### Using the share of Se replaced by S to bring the density of Cu2HgSnSe4 (I-42m) to a wanted value

Suppose we need Cu2HgSnSe4 (I-42m) with a density of 5.523 g/cm³, within 0.040 g/cm³. Which share of Se replaced by S achieves this? Calculations with HSE06 in VASP will tell. Calculations are available only at the following settings: 0, 25, 50, 75 and 100 %.

A first calculation at 25 % returns 6.182 g/cm³.
The value is too high, but one result does not show the direction. A second run at 50 % gives 5.980 g/cm³.
Moving further in the same direction, to 100 %, we obtain 5.527 g/cm³.
Since this result is within the tolerance of the target, no further run is needed.